Which of 11 phosphorus vacancies has a defect formation energy of 2.45 eV, within 0.08 eV? We calculate the defect formation energy for one candidate at a time, with PBE in the unnamed code. Earlier calculations supply one number per candidate: its maximum shift of a host atom. The table gives these numbers.

| candidate | crystal structure | defect | max. shift of a host atom (Å) |
|---|---|---|---|
| Al4GaP5 | Imm2 | P vacancy (next to 3 Al and 1 Ga), cell of 29 atoms | 0.32 |
| Ga4P3N | P-4m2 | P vacancy (site 1 of 2), cell of 31 atoms | 0.12 |
| Ga2AsP | C2 | P vacancy (site 1 of 3), cell of 35 atoms | 0.32 |
| LaFe4P12 | Im-3 | P vacancy, cell of 33 atoms | 0.26 |
| AlGa4In3P8 | Pm | P vacancy (site 8 of 8), cell of 31 atoms | 0.60 |
| Al2GaIn3P6 | P-4m2 | P vacancy (site 3 of 3), cell of 23 atoms | 0.38 |
| GaInP2 | Pmn2_1 | P vacancy (next to 1 Ga and 3 In), −2.25% biaxial strain in the (001) plane, cell of 31 atoms | 0.47 |
| Ru2SbP | Pmn2_1 | P vacancy, cell of 31 atoms | 0.23 |
| FePTe3 | – | P vacancy, sheet, cell of 29 atoms | 1.05 |
| Nb4AsP3 | C2 | P vacancy (site 1 of 2), cell of 31 atoms | 0.05 |
| GaAlP2 | P-4m2 | P vacancy, cell of 31 atoms | 0.25 |

For phosphorus vacancies, earlier results point one way. When the maximum shift of a host atom is larger, the defect formation energy is mostly lower. That helps decide which candidate to try. The P vacancy in FePTe3 comes first. It gives 0.36 eV. Too low. The P vacancy in GaInP2 has a smaller maximum shift of a host atom, namely 0.47 Å, so it comes next. It gives 2.11 eV. Draw a straight line through the last two points. It reaches the target at a maximum shift of a host atom of roughly 0.36 Å. The P vacancy in Al2GaIn3P6, at 0.38 Å, is the closest match left. It gives 2.61 eV. The search ends here without a match. Going by the results so far and the rule behind the search, the wanted crystal should have a maximum shift of a host atom between 0.38 Å and 0.47 Å. None of the untried candidates falls in that range. The closest result came from the P vacancy in Al2GaIn3P6, at 2.61 eV.